The question was at which biaxial strain in the (001) plane the density of NiPd2PtSi4 (Pm) came to 8.60 g/cm³, within 0.02 g/cm³. This was answered by MACE-MPA-0 calculations in MACE. Only the settings -2, -1, 0, +1 and +2 % were available for runs.

Run 1 was made at 0 % and gave 8.44 g/cm³.

The value so far was too low. Since stretching a crystal usually lowers its density, the next run used -1 %, on the side this pointed to, and gave 8.53 g/cm³.

A straight line through the last two runs reached the target at about -1.8 %. The nearest available setting was -2 %, which gave 8.61 g/cm³.

That met the target within the tolerance. The search was closed after three runs.